Goal: find, among 9 films that contain gallium, one with a surface energy of 1.50 J/m² (±0.02 J/m²). Each candidate is calculated in turn with SevenNet-l3i5 in SevenNet. Previous calculations provide the mean nearest-neighbour distance for each candidate, listed below.

| candidate | crystal structure | film | mean nearest-neighbour distance (Å) |
|---|---|---|---|
| Ga4SbAs3(010) | Cm | 6.1 Å | 2.4712 |
| Ga4As3P(11-20) | R3m | 8.0 Å | 2.4146 |
| Al2Ga3AsP4(11-20) | R3m | 5.9 Å | 2.3618 |
| GaAs(110) | zinc blende | 16.3 Å | 2.4718 |
| AlGaO3(11-20) | R3c | 9.8 Å | 1.8686 |
| Li4Mg2GaAu(11-20) | R3m | 11.5 Å | 2.7338 |
| GaIn4As5(11-20) | R3m | 8.5 Å | 2.6088 |
| Al2Ga3As2P3(100) | Imm2 | 7.8 Å | 2.3720 |
| GaCo2As(001) | P2_1 | 4.7 Å | 2.3184 |

Earlier results for films that contain gallium show that a larger mean nearest-neighbour distance mostly goes with a lower surface energy, which guides the choice here.

Li4Mg2GaAu(11-20) goes first and gives a surface energy of 0.49 J/m². As the value fell short of the target, GaCo2As(001), whose mean nearest-neighbour distance is smaller at 2.3184 Å, was calculated next and gave 0.92 J/m². Fell short. Next, AlGaO3(11-20), whose mean nearest-neighbour distance is smaller at 1.8686 Å, gives 1.50 J/m². That is the one, so no further candidates need to be checked.